Searching crystals of space group P2/m for a chosen band gap

The task is to find which of 11 crystals of space group P2/m comes to a band gap of 2.1 eV, allowing 0.1 eV. The candidates are calculated with HSE06 in VASP, one at a time.

The table below lists the mean nearest-neighbour distance of each candidate, taken from earlier calculations.

```
candidate	mean nearest-neighbour distance (Å)
HfCd4SiO8	2.034
ScAg2AsS4	2.618
ScInAg2S4	2.417
ScAg2BiS4	2.681
Ca2Mg4Se3S3	2.713
Sc2GaInN4	2.216
Cd4SiGeO8	1.974
ScAg2SbS4	2.669
Pb3TeSe2	3.118
YSc2InN4	2.285
BaSrPb4	3.190
```

Among crystals of space group P2/m, the band gap has mostly been found to decrease as the mean nearest-neighbour distance becomes larger in earlier results, so this helped decide which candidate to try next.

Starting with BaSrPb4, the band gap comes out as 0.0 eV. The result lies below the target, so ScInAg2S4 is tried next, as its mean nearest-neighbour distance is smaller (2.417 Å). It gives 2.0 eV. This result is close enough to the target of 2.1 eV, so the search ends with this crystal after two runs.